### Selecting from crystals of space group P4/mmm by maximum zone-centre phonon frequency without LO shift

Out of 10 crystals of space group P4/mmm, one with a maximum zone-centre phonon frequency without LO shift of 879 cm⁻¹ is sought, within 30 cm⁻¹. Each candidate is calculated in turn with PBE in Quantum ESPRESSO.

Previous calculations provide the volume per atom for all candidates:

```
candidate  volume per atom (Å³)
Na5ICl4                   26.53
K5ICl4                    34.62
Na2TaNbO6                 12.59
La2PN                     23.58
Na5CoSO2                  19.27
Tl5ICl4                   35.65
Ba2SrPbO                  32.03
InHF2                     16.78
Rb5ICl4                   39.79
TiTaCo2                   13.50
```

In crystals of space group P4/mmm, as earlier results show, the maximum zone-centre phonon frequency without LO shift mostly falls as the volume per atom rises: a larger volume per atom goes with a lower maximum zone-centre phonon frequency without LO shift. This guides the search.

For a start, La2PN is taken. Its maximum zone-centre phonon frequency without LO shift is 260 cm⁻¹.

That is too low, so the next candidate has a smaller volume per atom: Na2TaNbO6, with 12.59 Å³. It gives 858 cm⁻¹.

This is the crystal the search was aiming for.